### Search of crystals that contain titanium for a given density

AM05 calculations in VASP 6.6.1, one candidate at a time, seek a density of 13.16 g/cm³ (within 0.20 g/cm³) among 10 crystals that contain titanium. Known mean atomic mass of the candidates:

| candidate | structure | mean atomic mass (u) |
|---|---|---|
| TiSi2 | Fddd | 34.7 |
| BaTiO3 | P4mm | 46.6 |
| TiPt | CsCl type | 121.5 |
| PbTiO3 | cubic perovskite | 60.6 |
| TiPd | P4/mmm | 77.1 |
| BaTiO3 | Amm2 | 46.6 |
| TiC | WC type | 29.9 |
| TiO | P4/mmm | 31.9 |
| TiO | WC type | 31.9 |
| Ti3AlC | Pm-3m | 36.5 |

The choice is guided by earlier results for crystals that contain titanium: where the mean atomic mass is higher, the density is mostly higher as well.

For BaTiO3 (Amm2), the first candidate, the density is 5.97 g/cm³.

Since the value is too low, the search moves to a higher mean atomic mass: TiPt (121.5 u), giving 13.08 g/cm³.

The result is within the tolerance, and this crystal is the one sought.